Which of the crystals that contain iron reaches a chosen mean nearest-neighbour distance

Using SevenNet-l3i5 in SevenNet, we calculate the mean nearest-neighbour distance of 11 crystals that contain iron one after the other until one reaches 2.10 Å within 0.02 Å.

Each candidate comes with a known mean atomic mass, listed here.

| candidate | structure | mean atomic mass (u) |
|---|---|---|
| InFe3CoIr3 | Pmmm | 115 |
| Fe2SiO4 | spinel | 29 |
| AlInFe2Co4 | P4/nmm | 61 |
| FeOsSb3As | Pm | 114 |
| FePt3 | Pmmm | 160 |
| FeCo7 | P-6m2 | 59 |
| Fe3PdN | Pm-3m | 58 |
| VAlFe2 | Heusler | 47 |
| Sr2Fe2O5 | P4/mmm | 41 |
| FePt5 | P-3m1 | 172 |
| CdFe5O8 | F-43m | 37 |

For crystals that contain iron, previous results indicate that mean atomic mass and mean nearest-neighbour distance mostly rise together, so that a higher mean atomic mass points to a larger mean nearest-neighbour distance. This serves as a guide in the search. We take FePt5 first and obtain a mean nearest-neighbour distance of 2.66 Å. Since the result exceeds the target, the next candidate has a lower mean atomic mass. We take AlInFe2Co4 (61 u) and find 2.50 Å. The value lies above the target. We therefore choose Fe2SiO4, with a lower mean atomic mass of 29 u, and obtain 1.81 Å. A straight line through the last two results puts the target at a mean atomic mass of about 42 u. Among the remaining candidates, Sr2Fe2O5 comes nearest (41 u), and it gives 2.09 Å. This crystal matches the target 2.10 Å and ends the search after four runs.